A search over biaxial strain in the (110) plane for a target strain normal to the plane in GaAs (zinc blende)

Aim of this experiment: find the biaxial strain in the (110) plane that brings the strain normal to the plane of GaAs (zinc blende) to 1.34 % (tolerance 0.10 %). Method: PBEsol, as implemented in GPAW. In this protocol, the allowed settings are fixed to -2, -1, +1 and +2 %. Intermediate settings cannot be run.

At -1 %, the first calculation gives 0.62 %. Known from physics: a crystal that is stretched in a plane usually gets thinner across it. With the current value too low, the search moves to -2 % and obtains 1.30 %. This lies within the tolerance around the target of 1.34 %, so the search ends after two runs.